# Strain along [001] under uniaxial stress as a means to set the uniaxial stress of Ti2V2Si3Ge (Pmm2)

Using UPET with PET-MAD-S 1.6, we search for the strain along [001] under uniaxial stress that brings the uniaxial stress of Ti2V2Si3Ge (Pmm2) to 2.32 GPa within 0.50 GPa. The accessible settings are restricted to -3, -1.5, +1.5 and +3 %.

We begin at -3 % and obtain -5.61 GPa. With the value too low, the next step follows from physics: more stretching needs more tensile stress. Hence +1.5 %, giving 2.60 GPa. This satisfies the tolerance, and the search is complete after two runs. Interpolation between the runs places exactly 2.32 GPa at about +1.35 %.